Tuning the lattice parameter c of LiTa2HO6 (R3) by pressure

The question is which pressure gives LiTa2HO6 (R3) a lattice parameter c of 14.071 Å, allowing a deviation of 0.020 Å. I answer it with the unnamed plane-wave code, at the PBE level. For this question I am restricted to runs at 0, 5, 10 and 20 GPa.

I start at 0 GPa and obtain 14.258 Å. The value so far is too high. Since pressure usually shortens the lattice parameters, I move to 10 GPa, which gives 14.006 Å. I choose 5 GPa next, a setting between 0 GPa and 10 GPa, whose results enclose the target. It yields 14.124 Å. No available setting meets the target. The neighbouring settings 5 GPa and 10 GPa give results on either side of 14.071 Å, and neither is close enough. I report 5 GPa as the closest, with 14.124 Å, and estimate by linear interpolation that the target would be reached at about 7.2 GPa.